A screen of crystals that contain cadmium for a given effective hole mass

The aim is to find, among 12 crystals that contain cadmium, one with an effective hole mass of 0.325 mₑ (tolerance 0.030 mₑ). Candidates are calculated one by one using PBEsol in VASP 6.6.1.

Earlier calculations give the following values of band gap for the candidates:

```
candidate	band gap (eV)
Mg3Zn4Cd2Se9 (Cm)	1.26
CdPb3Se2S2 (R3m)	0.40
MgCd4Te3Se2 (Imm2)	0.77
Mg2CdC3N6 (C2/m)	2.85
Ba2CdHgS4 (Pmn2_1)	1.38
Zn2CdHgTe4 (I-4)	0.49
ZnCdHg4Te6 (C2)	0.40
ZnCdSi2S6 (R3)	1.42
Zn5CdSe2S4 (P3m1)	1.33
Cd4Pb2Se3S3 (P3m1)	0.97
Cs2CdPbBrCl5 (Pmmm)	1.01
Cd5HgS6 (P3m1)	0.61
```

The choice was guided by earlier results for crystals that contain cadmium: where the band gap is larger, the effective hole mass is mostly larger as well.

Cs2CdPbBrCl5 is calculated first and gives 0.247 mₑ. Too low. Moving to a larger band gap, the search takes Mg3Zn4Cd2Se9, at 1.26 eV, which returns 0.268 mₑ. As the result falls short of the target, the next candidate has a larger band gap. Ba2CdHgS4 (1.38 eV) yields 0.692 mₑ. The value is above the target, so Zn5CdSe2S4 is chosen for its smaller band gap of 1.33 eV. Its result is 0.334 mₑ. As this is close enough to the target of 0.325 mₑ, no further crystals were examined.